## Volume per atom of GaCuS2 (R-3m) as a function of biaxial strain in the (0001) plane

SevenNet-l3i5 calculations in SevenNet 0.13.0 locate the biaxial strain in the (0001) plane that gives GaCuS2 (R-3m) a volume per atom of 15.433 Å³, within 0.050 Å³. We can run calculations only at -3, -1.5, 0, +1.5 and +3 %.

A first calculation at 0 % returns 15.976 Å³.

The current result is too high, and stretching a crystal usually gives it more volume. The search therefore tries −1.5 % next and obtains 15.710 Å³.

The straight line through the two latest runs hits the target at about −3.1 %. We take −3 %, the nearest setting, and obtain 15.441 Å³.

This is close enough to 15.433 Å³ to meet the tolerance, so no further runs follow.